The question here is which of 13 crystals of space group Fm-3m that contain oxygen has a bulk modulus of 169.6 GPa, within 2.0 GPa. The bulk modulus is calculated with PBE in GPAW, for one candidate at a time.

The mean nearest-neighbour distance of each candidate is already known from earlier calculations and is listed in the following table.

```
candidate,mean nearest-neighbour distance (Å)
Sr2HfTiO6,2.16
BaSrHf2O6,2.27
Ba2LaNbO6,2.26
Ba2TiPbO6,2.20
Sr2HfGeO6,2.12
SrTi2SnO6,2.14
SrCaSn2O6,2.21
Ba2SnPbO6,2.28
SrTi2PbO6,2.14
Ba2TiTaO6,2.21
Ba2TiNbO6,2.21
CaV2O6,1.96
Sr2TiSnO6,2.15
```

Earlier results for crystals of space group Fm-3m that contain oxygen show that those with a larger mean nearest-neighbour distance mostly have a lower bulk modulus. This guides the choice among the candidates.

The first candidate is Sr2HfTiO6, whose bulk modulus comes out as 166.3 GPa. To raise the result, a crystal with a smaller mean nearest-neighbour distance is chosen, namely Sr2TiSnO6 at 2.15 Å, and it yields 157.3 GPa. With Sr2TiSnO6 the result moves away from the target rather than towards it. The mean nearest-neighbour distance is thus not all that matters, though it still guides the further search. As the last result is too low, we move to Sr2HfGeO6, whose mean nearest-neighbour distance is smaller at 2.12 Å, and obtain 169.9 GPa. This is the crystal that was sought, and the search ends here.